## A target band gap among crystals that contain germanium

The candidates are 12 crystals that contain germanium. The goal is a band gap of 1.77 eV, within 0.20 eV. Each candidate is calculated separately with PBE0 in VASP 6.6.1. Before these calculations, the structures had been relaxed with PBE. The table below gives the known mean atomic mass of each candidate.

| candidate | structure | mean atomic mass (u) |
|---|---|---|
| Sc2SiGeO7 | Cm | 27.5 |
| SiGeO4 | P2_1/c | 27.5 |
| LiNbGeO5 | Pnma | 31.6 |
| Li2Al2SiGe3O12 | P1 | 25.3 |
| Zn3GeTeSe2S | Pm | 73.3 |
| Hf2GeSnO8 | Cmm2 | 56.4 |
| Hf3GeO8 | C2/m | 61.3 |
| GeSn2Te3 | P-3m1 | 115.5 |
| Mg4SiGe | P4/mmm | 33.0 |
| Hf2TiGeO8 | P2 | 50.5 |
| Li2TaNbGe2O10 | P2_1/m | 37.1 |
| Hf3Ge3N8 | P-6 | 61.8 |

The choice of candidates is guided by earlier results for crystals that contain germanium. In these, the band gap is mostly smaller when the mean atomic mass is higher.

1. Candidate one is Li2TaNbGe2O10. It yields 5.90 eV.
2. Since the value is too high, the next crystal needs a higher mean atomic mass. GeSn2Te3 has a mean atomic mass of 115.5 u. Its calculated value is 0.93 eV.
3. The value falls short of the target. A crystal with a lower mean atomic mass is chosen next: Hf3Ge3N8, at 61.8 u. It gives 3.41 eV.
4. The value is too high. Zn3GeTeSe2S is calculated next, because its mean atomic mass of 73.3 u is higher. The result is 2.15 eV.

No crystal meeting the target of 1.77 eV was found. The search rule and the computed results narrow the mean atomic mass to the range from 73.3 u to 115.5 u. None of the candidates not yet computed lies within that range. The closest computed value was 2.15 eV, for Zn3GeTeSe2S.